### Finding the pressure that gives MgZnSe2 (R3m) a chosen lattice parameter a

For MgZnSe2 (R3m), we search for the pressure that gives a lattice parameter a of 4.042 Å, within 0.006 Å, using PBEsol as implemented in Quantum ESPRESSO. We compute this quantity only at 0, 1.5, 3, 4.5 and 6 GPa.

Starting at 0 GPa, we obtain a value of 4.079 Å.

So far the value is too high. The known trend that pressure usually shortens the lattice parameters points toward 1.5 GPa, and the run there produces 4.044 Å. With this value inside the tolerance around the target of 4.042 Å, the search concludes.